### Determination of the biaxial strain in the (001) plane at which CoNi2Pt3 (C2/m) attains a prescribed strain normal to the plane

At which biaxial strain in the (001) plane does the strain normal to the plane of CoNi2Pt3 (C2/m) come to −0.704 %, within 0.100 %? Calculations with PBEsol, carried out in VASP 6.6.1, are used to answer this. A run may be performed at each of the settings -1.5, -0.75, +0.75 and +1.5 %, but at no other setting.

The initial calculation at −1.5 % yields 1.458 %. It is known that a crystal that is stretched in a plane usually gets thinner across it. As the value so far is too high, the next setting lies on the side this indicates, and the run at +0.75 % gives −0.689 %. This lies within the tolerance of the target value, and no further runs are needed.